Search among 12 crystals that contain manganese for a maximum zone-centre phonon frequency without LO shift of 605 cm⁻¹, tolerance 10 cm⁻¹. Each candidate run separately with PET-OMat-S in UPET. Each candidate already has a calculated mean nearest-neighbour distance. The values are below.

| candidate | structure | mean nearest-neighbour distance (Å) |
|---|---|---|
| TiV3Mn8 | P-4m2 | 2.4515 |
| TaMnSi | P-62m | 2.4610 |
| Mn3CoNi2P3 | Amm2 | 2.2549 |
| NaMnF4 | Cmmm | 1.9898 |
| MnCr2Fe | P4/mmm | 2.4416 |
| Mn2ZnCu | P4/mmm | 2.5830 |
| MnFe2Ni8Pd | P4mm | 2.5053 |
| Mn2AlBi | Pmn2_1 | 2.6111 |
| Mn4GaCo2Si | P-4m2 | 2.4489 |
| MnFe2Ni5Pd4 | Pmmm | 2.5705 |
| MnFe2PdPt2 | P4/mmm | 2.6910 |
| Mn6Co2CN | P4/mmm | 2.0534 |

Earlier results on crystals that contain manganese: as the mean nearest-neighbour distance rises, the maximum zone-centre phonon frequency without LO shift mostly falls. A larger mean nearest-neighbour distance usually means a lower maximum zone-centre phonon frequency without LO shift. This guides which candidate to try.

First candidate: MnCr2Fe. Maximum zone-centre phonon frequency without LO shift: 277 cm⁻¹. Under target, so smaller mean nearest-neighbour distance next. Candidate NaMnF4, mean nearest-neighbour distance 1.9898 Å. Result: 609 cm⁻¹. The crystal we looked for is found. The search ends.